On the biaxial strain in the (001) plane required for a given mean nearest-neighbour distance in NaLiNi2O4 (C2/m)

At which biaxial strain in the (001) plane does the mean nearest-neighbour distance of NaLiNi2O4 (C2/m) reach 2.005 Å, within 0.003 Å? This was determined by PET-OMat-S calculations in UPET. Runs can be carried out at -2, -1, 0, +1 and +2 % and at no other settings.

The first run, at 0 %, gives 1.991 Å. So far the value is too low. It is known that stretching a crystal usually moves its atoms apart. The search therefore continues with +2 %, and the result is 2.020 Å.

A straight line through the last two runs reaches the target at about +1.0 %. The nearest available setting, +1 %, gives 2.005 Å. This value meets the target within the tolerance, and the search is therefore complete.